My goal was to find, among 14 crystals of space group Fm-3m that contain fluorine, one whose volume per atom comes to 20.524 Å³ within 0.500 Å³. I ran r2SCAN calculations in GPAW for one candidate at a time. For guidance I used the known mean atomic mass of each candidate, given in this table.

\begin{tabular}{lr}
\hline
candidate & mean atomic mass (u) \\
\hline
K2NaRhF6 & 31.8 \\
Rb2TeBrF6 & 49.2 \\
YF3 & 36.5 \\
AsF3 & 33.0 \\
Cs2PbClF6 & 62.2 \\
Na2ScAgF6 & 31.3 \\
Rb2NaRhF6 & 41.1 \\
Cs2RbAgF6 & 57.3 \\
K2SiF6 & 24.5 \\
ZrTaF6 & 48.3 \\
RbKMg2F6 & 28.7 \\
Cs2PtF6 & 63.9 \\
Na3ScF6 & 22.8 \\
Cs2SiF6 & 45.3 \\
\hline
\end{tabular}

The choice was guided by earlier results on crystals of space group Fm-3m that contain fluorine: those with a higher mean atomic mass mostly also have a larger volume per atom.

I started with ZrTaF6, whose volume per atom came out at 17.816 Å³. That was too low. I tried Cs2RbAgF6 next, with a mean atomic mass of 57.3 u, which is higher, and found 20.752 Å³. So this one fits, and I did not need to look further.